At which share of P replaced by Br does the lattice parameter a of AlP (zinc blende) reach 5.489 Å, within 0.004 Å? r2SCAN calculations in the unnamed plane-wave code are used to find out. Only 0, 3.7, 6.25 and 12.5 % can be used as settings for the runs.

The search begins at 12.5 %, with a result of 5.551 Å. Too high a value from the first run, made at the outermost setting, leaves one side to search. Running 3.7 % next yields 5.490 Å. The tolerance is met, and the search concludes.